## Finding among crystals that contain silver a crystal with a given minimum optical phonon frequency

The target is a minimum optical phonon frequency of 55.1 cm⁻¹, within 2.0 cm⁻¹, and the candidates are 10 crystals that contain silver. Calculations with PET-OMat-S in UPET are run for one candidate after another.

Previous calculations have determined the bulk modulus of each candidate. These values are collected in the table below.

\begin{tabular}{lr}
\hline
candidate & bulk modulus (GPa) \\
\hline
Li5AlAgSn (R3m) & 35.97 \\
Cd3Cu7Ag2 (P-4m2) & 101.16 \\
BaGa4Ag3 (P4/mmm) & 50.00 \\
Cu2AgSn (Pmm2) & 90.22 \\
Cs3KAg2As2 (Pm) & 13.02 \\
In2NiCu2Ag3 (Amm2) & 96.66 \\
CuAgRh (P3m1) & 147.02 \\
Al2Cu2Ag (R3m) & 107.10 \\
Cu3Ag3Sn2 (Amm2) & 84.52 \\
Zr3Ag4Ge2 (P-62m) & 113.71 \\
\hline
\end{tabular}

For crystals that contain silver, earlier results indicate that the minimum optical phonon frequency is mostly higher where the bulk modulus is higher. The search uses this to decide which candidate to try.

The first crystal to be calculated is Cs3KAg2As2, and the result is 36.7 cm⁻¹. Since the value is too low, a candidate with a higher bulk modulus is chosen next. This is BaGa4Ag3, whose bulk modulus is 50.00 GPa, and its result is 30.7 cm⁻¹. The value for BaGa4Ag3 went in the wrong direction, despite what the bulk modulus suggested. The bulk modulus alone does not fix the result, so the search carries on. To bring the value up, the next candidate should have a higher bulk modulus. The choice is In2NiCu2Ag3, at 96.66 GPa, which gives 51.7 cm⁻¹. The last two results, joined by a straight line, meet the target at a bulk modulus of about 104.21 GPa. Of the remaining crystals, Al2Cu2Ag (107.10 GPa) is closest. It gives 64.3 cm⁻¹. By a straight line through the two latest results, the target lies near a bulk modulus of 99.48 GPa. So next is Cd3Cu7Ag2, at 101.16 GPa: 56.1 cm⁻¹. This value matches 55.1 cm⁻¹ within the tolerance, so this crystal is the one that was looked for.